Target: a longitudinal speed of sound of 5.85 km/s within 0.10 km/s, among 11 crystals that contain oxygen. Each candidate is calculated in turn with LDA in the unnamed plane-wave code. The volume per atom of each candidate is known from earlier calculations:

```
candidate  structure  volume per atom (Å³)
V2Cd2O7         C2/m                  13.4
LiTa2AgO6        R32                  11.0
MgZnAl4O8      F-43m                   9.2
HfWO4           Cmmm                  11.6
TiRuPb2O6     P4/mmm                  11.7
CaMoO4        I4_1/a                  12.2
RuO2            Pa-3                   9.1
Cs2RbTaO8      I-42m                  16.6
Ca2WMoO8         I-4                  12.2
Ca2HfSnO6       C2/m                  12.3
ScAlGa2O6         Cm                  10.4
```

Earlier results for crystals that contain oxygen show that a larger volume per atom mostly goes with a lower longitudinal speed of sound. This guides the choice among the candidates.

First candidate: MgZnAl4O8, giving 9.16 km/s. The result is too high, so V2Cd2O7 follows, with a larger volume per atom of 13.4 Å³. It yields 5.37 km/s. The last two results, joined by a straight line, reach the target at a volume per atom of about 12.9 Å³. Of the remaining crystals, Ca2HfSnO6 with 12.3 Å³ is closest. It gives 6.84 km/s. Search ended without a match after three runs. From the results and the search rule, the wanted crystal should have a volume per atom between 12.3 Å³ and 13.4 Å³, but no untried candidate falls in that range. Closest result: V2Cd2O7, at 5.37 km/s.